The aim is to find, among 10 crystals of space group P-4m2, a crystal whose c-axis lattice thermal conductivity at 300 K is 11 W/(m K) to within 1 W/(m K). Candidates are calculated one after another using PBEsol in VASP 6.6.1.

The Debye temperature of each candidate is known from earlier calculations and is listed below.

```
candidate   elastic Debye temperature (K)
Be4Te3Se                            352.5
GaAlSb2                             267.2
ZnSnAs2                             270.0
ScAl2Ga3N6                          601.6
Al2SbP                              364.4
Be2TeSe                             379.8
In2AsP                              259.0
In2SbP                              227.8
Ga2SbP                              317.9
Cd2SeS                              198.6
```

Previous calculations on crystals of space group P-4m2 show that a higher c-axis lattice thermal conductivity at 300 K is mostly found together with a higher Debye temperature. The next candidate is chosen with this in mind. Calculation begins with Be4Te3Se, which gives 36 W/(m K). Since the value exceeds the target, the next candidate has a lower Debye temperature. This is Cd2SeS (198.6 K), which yields 9 W/(m K). A straight line through the last two results puts the target at a Debye temperature of about 210.0 K. Of the remaining candidates, In2SbP comes closest (227.8 K), and it gives 10 W/(m K). This crystal therefore meets the requirement, and the search concludes after three runs.